The target is a band gap of 1.32 eV for Mg2Si (antifluorite), within 0.02 eV. To find the thickness of a film with (111) faces that gives it, runs with HSE06@PBE in GPAW 26.7.0 were made. Structural relaxation preceded the calculations and was done with r2SCAN. Calculations can only be run at 3.7, 7.3, 11 and 14.6 Å.

The search begins at 7.3 Å, which gives 1.20 eV.

Since the value is too low and the direction is not yet known, a second run follows at 3.7 Å, giving 1.31 eV. The target is reached at 3.7 Å, with 1.31 eV.